This section searches 8 films that contain oxygen for a work function of 3.20 eV, with a tolerance of 0.06 eV. We compute the work function of one candidate after another with r2SCAN in the unnamed plane-wave code. Previous calculations provide the mean nearest-neighbour distance of all candidates, and the following table summarizes them.

\begin{tabular}{lrrr}
\hline
candidate & crystal structure & film & mean nearest-neighbour distance (Å) \\
\hline
Sr2Ca2Bi2O(100) & Imm2 & 7.2 Å & 2.7108 \\
Ca4P2O(100) & I4/mmm & 6.8 Å & 2.5077 \\
TiNbO4(010) & Cmmm & 10.0 Å & 1.9326 \\
Ba6Pd5Pb4O15(100) & – & 10 Å, Pb at the surface & 2.1870 \\
AuO(110) & P2\_1/c & 7.8 Å & 2.0104 \\
CaRuO3(100) & Pnma & 8.3 Å & 2.0045 \\
CrAg2O2(10-10) & P-3m1 & 10.1 Å & 2.0444 \\
Ba2IrO4(100) & I4/mmm & 6.0 Å & 2.2247 \\
\hline
\end{tabular}

The choice of the next candidate follows a trend seen in earlier results for films that contain oxygen: a larger mean nearest-neighbour distance mostly comes with a smaller work function.

1. The search starts with TiNbO4(010). Its work function is 4.10 eV.
2. This result is too high, so we turn to a crystal with a larger mean nearest-neighbour distance: Ba6Pd5Pb4O15(100), whose mean nearest-neighbour distance is 2.1870 Å. It gives 4.10 eV.
3. Too high a value calls for a larger mean nearest-neighbour distance. With 2.5077 Å, Ca4P2O(100) fits, and its calculation yields 3.07 eV.
4. We are below the target and move to Ba2IrO4(100), whose mean nearest-neighbour distance of 2.2247 Å is smaller. This gives 3.18 eV.

The crystal therefore satisfies the condition, and the search stops here.